**Adjustment of strain along [100] under uniaxial stress to reach a prescribed band gap for Si3SnC4 (Amm2)**

Sought is the strain along [100] under uniaxial stress at which Si3SnC4 (Amm2) has a band gap of 1.54 eV, within 0.01 eV. Calculations with GFN1-xTB in tblite 0.8.0 are used. Runs are restricted to -1.6, -0.8, 0, +0.8 and +1.6 %, and no other settings can be used.

The first run, at 0 %, gives 1.59 eV.

This is too high, and the direction is not yet known, so a second run is made at +1.6 %. It gives 1.69 eV.

Linear estimation from the last two runs gives about −0.80 %. The run is made at −0.8 %, the closest available, with the result 1.54 eV.

This is within the tolerance, and the search ends.